### Candidates from films that contain nitrogen for a required ionisation energy

Aim: among 12 films that contain nitrogen, find one with an ionisation energy of 4.160 eV (tolerance 0.100 eV). Each candidate is calculated in turn with PBEsol, using GPAW 26.7.0.

Mean nearest-neighbour distance for each candidate, from earlier calculations:

| candidate | crystal structure | film | mean nearest-neighbour distance (Å) |
|---|---|---|---|
| InN(11-20) | wurtzite | 3.5 Å | 2.05 |
| In2PN(11-20) | P3m1 | 3.8 Å | 2.15 |
| YIn2N3(010) | Immm | 7.2 Å | 2.31 |
| Y4InN5(010) | Immm | 7.3 Å | 2.34 |
| Si2GeN4(010) | P2_1/m | 5.9 Å | 1.70 |
| ZnCdNCl(11-20) | R3m | 5.2 Å | 2.06 |
| Al5P3N2(110) | – | 10 Å, N at the surface | 2.11 |
| AlBN2(010) | Pmc2_1 | 20.1 Å | 1.66 |
| Al3AsN2(11-20) | P3m1 | 8.2 Å | 1.97 |
| In3AsN2(100) | Imm2 | 5.6 Å | 2.19 |
| Sc2Al3N5(001) | – | 10 Å, Sc at the surface | 2.03 |
| Ge2SiN4(010) | P2_1/m | 4.6 Å | 1.75 |

Within films that contain nitrogen, earlier results suggest that a larger mean nearest-neighbour distance mostly means a lower ionisation energy. Candidates picked with that in mind.

Began with In3AsN2(100) and got 5.026 eV.

Result above target. Next candidate Y4InN5(010), whose mean nearest-neighbour distance of 2.34 Å is larger. It gives 3.523 eV.

From a linear estimate the target should lie at a mean nearest-neighbour distance of about 2.28 Å. The nearest candidate still untried is YIn2N3(010), at 2.31 Å, which gives 4.138 eV.

Match found: this is the crystal that was looked for. Search closed.